# Screening crystals of space group P31m by volume per atom

Which of 11 crystals of space group P31m has a volume per atom of 13.39 Å³, within 0.80 Å³? We calculate the volume per atom for one candidate at a time, using PET-OMat-S in UPET 0.3.1. The mean atomic mass of each candidate is already known. It is listed below.

| candidate | mean atomic mass (u) |
|---|---|
| Y3Al2InN6 | 43.30 |
| Pb3SeS2 | 127.45 |
| Ga6As3PN2 | 58.51 |
| Mg3ZnCd2Te6 | 94.06 |
| Ga6P5N | 48.93 |
| Zn3SiGe2C3S3 | 41.81 |
| Al5InAs6 | 58.27 |
| Si5GeC6 | 23.76 |
| SiGe6Sn5 | 88.12 |
| SiGe2Sn | 73.01 |
| AlGa2In3P6 | 58.06 |

The choice was guided by earlier results for crystals of space group P31m. In that group, those with a higher mean atomic mass mostly have a larger volume per atom. We start with Y3Al2InN6. The result is 15.25 Å³. That value is too high. We move to a lower mean atomic mass and take Zn3SiGe2C3S3, whose mean atomic mass is 41.81 u. The result is 15.13 Å³. This is too high. So we pick a crystal with a lower mean atomic mass: Si5GeC6, with 23.76 u. It gives 10.77 Å³. After three runs, the search did not find the wanted crystal. Its mean atomic mass should lie between 23.76 u and 41.81 u, given the search rule and the results so far. We have no untried candidate with a mean atomic mass in that range. Of the crystals we tried, Zn3SiGe2C3S3 came closest, with 15.13 Å³.